I am searching for the shear strain between [0001] and [11-20] that brings the mean nearest-neighbour distance of TiMo2N3 (P-3m1) to 2.097 Å, within 0.003 Å. Each run is a PBE calculation in the unnamed code. For this, I am restricted to runs at 0, +2.25, +4.5 and +6.75 %.

Run 1 at 0 %: 2.157 Å. My starting point was already at the end of the range, and the result there was too high. That leaves only one direction to go, so the next run was +2.25 %, which gave 2.135 Å. The last two runs, joined by a straight line, point to about +6.1 %. The closest I can take is +6.75 %, which gives 2.095 Å. That matches 2.097 Å within tolerance. Done.